At which biaxial strain in the (100) plane does the density of AlB5N6 (Cm) come to 3.59 g/cm³, to within 0.01 g/cm³? This question is addressed through LDA calculations carried out in VASP. Only the settings -3.6, -2.4, -1.2 and 0 % are open to calculation in the present work.

The initial run was made at 0 % and produced 3.53 g/cm³. Because stretching a crystal usually lowers its density, a value that is too low indicates which side of the range to pursue. The run at -2.4 % was chosen on that basis and yields 3.67 g/cm³.

A straight line through the last two runs reaches the target at about -1.0 %. The nearest available setting is -1.2 %, which gave 3.60 g/cm³. The result is within the tolerance, so no further runs are required.